# Mean nearest-neighbour distance of Nb6AlSiC4 (P-6m2) as a function of shear strain between [11-20] and [1-100]

The aim is the shear strain between [11-20] and [1-100] giving Nb6AlSiC4 (P-6m2) a mean nearest-neighbour distance of 2.276 Å, within 0.001 Å, found by PBEsol calculations in the unnamed code. The runs are restricted to 0, +1.5, +3 and +4.5 %.

A first calculation at 0 % yields 2.281 Å.

The next run uses +1.5 % and gives 2.276 Å. It lies on the only remaining side, because the first run, at an extreme setting, was too high. This meets the target within the tolerance and concludes the search.